Which of 9 crystals of space group Pmm2 that contain phosphorus has a volume per atom of 25.7 Å³, within 0.3 Å³? We calculate the volume per atom with PET-OMat-S in UPET 0.3.1, one candidate at a time.

The following table gives the known mean atomic mass for each candidate.

| candidate | mean atomic mass (u) |
|---|---|
| AlGa3P4 | 45.0 |
| Al2In2As3P | 67.4 |
| GaSbAsP | 74.3 |
| VMo3P4 | 57.8 |
| Ga2In2SbP3 | 73.0 |
| SrCdPCl | 66.6 |
| In6As4PN | 86.1 |
| In3AsP2 | 80.2 |
| InTlAsP | 106.3 |

To choose the next candidate, we use a trend seen in earlier results for crystals of space group Pmm2 that contain phosphorus: those with a higher mean atomic mass mostly have a larger volume per atom. The first candidate is InTlAsP, and its volume per atom comes out as 29.2 Å³. Since we are above the target, we move to a lower mean atomic mass and try In6As4PN, with a mean atomic mass of 86.1 u. This gives 26.4 Å³. A linear estimate gives a mean atomic mass of about 81.0 u for the target. The nearest remaining candidate is In3AsP2 (80.2 u), which gives 27.5 Å³. With In3AsP2, the result moved the wrong way. The rule of thumb does not always hold, so other things besides the mean atomic mass matter. The search continues. Since we are above the target, we move to a lower mean atomic mass and try Ga2In2SbP3, with a mean atomic mass of 73.0 u. This gives 25.7 Å³. This is within the tolerance, so this crystal is the one we were looking for.